# Search over biaxial strain in the (10-10) plane for a target band gap of Si3Sn (P-3m1)

I wanted to find the biaxial strain in the (10-10) plane at which the band gap of Si3Sn (P-3m1) reaches 0.961 eV, within 0.050 eV, using PBE0 calculations in PySCF. I took the structures from an earlier relaxation at the PBEsol level. In this setup, runs are possible only at -1.5, -1, -0.5 and 0 %.

At 0 %, the first result was 1.164 eV.
I started at the end of the available range and got a value that was too high. That leaves only the settings on one side, and I continued with −0.5 %, which gave 1.064 eV.
A straight line through the last two runs reaches the target at about −1.02 %. The nearest available setting is −1 %, which gave 0.951 eV.
The result lies within the tolerance of the target, so no further runs are needed.